The question is at which biaxial strain in the (010) plane the mean nearest-neighbour distance of Mn3Se2S (C2/m) reaches 2.55 Å, within 0.01 Å. Calculations with PBEsol in VASP 6.6.1 answer it. Calculations are available only at 0, +1.5, +3 and +4.5 %, so the answer must be chosen from these settings.

The search begins at +3 % with a value of 2.58 Å.

It is known that stretching a crystal usually moves its atoms apart. The present value is too high, so the search moves to 0 % and obtains 2.55 Å.

With this result inside the tolerance, the search stops.